At which share of Bi replaced by As does the density of AlBiO3 (R3m) reach 6.1 g/cm³, within 0.2 g/cm³? Calculations with PBE in VASP 6.6.1 answer this. Calculations can only be carried out at the following settings: 0, 25, 50, 75 and 100 %.

A first run is made at 0 %, and it gives 8.2 g/cm³. Next comes 50 %, which gives 6.2 g/cm³. It is chosen because the first run, made at the extreme setting, gave a value that was too high, so only settings on the opposite side are left to try. No more runs are needed, since this result is within the tolerance of the target.